This section follows a search for the biaxial strain in the (001) plane that brings the minimum direct gap of InCu7O4 (C2/m) to 0.608 eV, with a tolerance of 0.004 eV, based on PBE runs in VASP 6.6.1. Before these calculations, all structures were relaxed with PBEsol. Runs are available at 0, +0.75, +1.5 and +2.25 % and at no other settings, which means the setting in question can only be one of these.

The initial run is made at 0 % and gives 0.521 eV. The first run sat at one end of the available settings, and its value came out too low. That left settings on one side only, so the search moved to +1.5 %, which gave 0.595 eV. The last step went in the right direction but not far enough, so the next run goes further, to +2.25 %, and gives 0.606 eV. Since the value is within the tolerance, the search ends at this run, having used three runs in total.